What biaxial strain in the (100) plane puts the volume per atom of CsAuI3 (I4/mmm) at 46.2 Å³? Within 0.1 Å³ is good enough. We try settings one by one with PBE in VASP. The choices are -2.4, -1.2, 0, +1.2 and +2.4 %. Those are the only settings we can run.

At 0 %, the result is 44.8 Å³. That's our starting point. So far the value is too low. We know that stretching a crystal usually gives it more volume. So the next setting is +1.2 %. It gives 45.5 Å³. Put a straight line through those two points. The target sits at roughly +2.4 %. We run +2.4 %, the nearest setting, and get 46.2 Å³. Target met. At +2.4 % the result is 46.2 Å³, after three runs in total.

Let's put all the runs in one table, first to last.

```
strain (%)	volume per atom (Å³)
0	44.8
1.2	45.5
2.4	46.2
```